# Screening crystals of space group P3m1 by elastic constant C44

The search covers 12 crystals of space group P3m1, looking for an elastic constant C44 of 14.4 GPa give or take 3.0 GPa. Each candidate is calculated in turn, with SevenNet-l3i5 in SevenNet. Values of mean nearest-neighbour distance for the candidates come from earlier calculations and are given below.

<table>
<tr><th>candidate</th><th>mean nearest-neighbour distance (Å)</th></tr>
<tr><td>TaMoAsC</td><td>2.31</td></tr>
<tr><td>CuAgSn3</td><td>2.80</td></tr>
<tr><td>TiMoC</td><td>2.10</td></tr>
<tr><td>Mg4TiSiO8</td><td>1.83</td></tr>
<tr><td>InCuSn</td><td>2.76</td></tr>
<tr><td>SrMg2CO</td><td>2.27</td></tr>
<tr><td>AlB2As3</td><td>2.15</td></tr>
<tr><td>Al3NiPt</td><td>2.50</td></tr>
<tr><td>CrMoC</td><td>2.04</td></tr>
<tr><td>ScGaN2</td><td>2.00</td></tr>
<tr><td>TaNbN</td><td>2.18</td></tr>
<tr><td>Be2Hg2SeS3</td><td>2.30</td></tr>
</table>

Earlier results suggest a rule for crystals of space group P3m1. Those with a larger mean nearest-neighbour distance mostly show a lower elastic constant C44, and the next candidate is picked accordingly.

Starting with InCuSn, the result is 7.6 GPa. Below the target, so the search moves to a smaller mean nearest-neighbour distance. TaMoAsC, with 2.31 Å, gives 75.6 GPa. Above the target, so the search moves to a larger mean nearest-neighbour distance. Al3NiPt, with 2.50 Å, gives 42.9 GPa. The search ended without a match. The results so far and the rule guiding the search put the mean nearest-neighbour distance of the wanted crystal between 2.50 Å and 2.76 Å. No untried candidate falls in that range. The closest result was that of InCuSn, at 7.6 GPa.